This search determines the strain along [100] under uniaxial stress that brings the uniaxial stress of W4TeS7 (Cm) to −3.49 GPa, within 0.30 GPa. Calculations use PBE+D3(BJ) and are performed in VASP 6.6.1. Runs are available only at the following settings: -1.6, -0.8, +0.8 and +1.6 %.

The initial calculation at +1.6 % yields 3.31 GPa.

Because more stretching needs more tensile stress, and the value obtained so far is too high, the search moves to +0.8 %. This run gives 1.69 GPa.

From a linear estimate the target lies at about −1.76 %. At −1.6 %, the nearest available setting, the value is −3.60 GPa.

This meets the target within the tolerance, which concludes the search.